Target: a uniaxial stress of 5.4 GPa for Ga2O3 (R-3c), within 0.5 GPa. Setting varied: strain along [0001] under uniaxial stress. Method: PET-OMAD-S in UPET. Only the settings -2, -1, +1 and +2 % can be used here, so any value in between has to be judged from these runs.

A first calculation at +1 % returns 2.7 GPa. At this point the result is too low. It is known that more stretching needs more tensile stress. Following that, the next run uses +2 %, and the value there is 5.4 GPa. This is acceptably close to the target of 5.4 GPa, so the search is complete.